# Determination of the pressure that sets the change in volume per atom of Fe3Ni (Fm-3m)

Question: at which pressure does the change in volume per atom of Fe3Ni (Fm-3m) reach -1.96 %, within 0.20 %? Calculations with EAM in LAMMPS are used to answer it. Runs are possible only at the following settings: 3, 6, 9 and 12 GPa.

Starting point: 6 GPa, with a result of -3.59 %. Since the value is too low and its dependence on the setting is not yet known, a second run is made at 9 GPa. It gives -5.22 %.

A straight line through the last two runs reaches the target at about 3.0 GPa. The nearest available setting is 3 GPa, which gives -1.85 %. The result matches -1.96 % within the tolerance. The search ends here.

For reference, the runs described above are listed below in order of execution.

| pressure (GPa) | change in volume (%) |
|---|---|
| 6 | -3.59 |
| 9 | -5.22 |
| 3 | -1.85 |